# Adjusting the strain along [010] under uniaxial stress to set the volume per atom of CoPd2PtSi4 (Pm)

In this section, the strain along [010] under uniaxial stress was sought at which the volume per atom of CoPd2PtSi4 (Pm) reached 13.833 Å³ to within 0.004 Å³. The runs were made with PBEsol in VASP 6.6.1. Calculations could be performed at 0, +1, +2 and +3 %, and at these settings alone.

The value obtained in the first run, at 0 %, was 13.808 Å³. The value obtained so far was too low. Since stretching a crystal usually gives it more volume, the next run used +1 %, which gave 13.833 Å³. With this value inside the tolerance, the search was complete after two runs.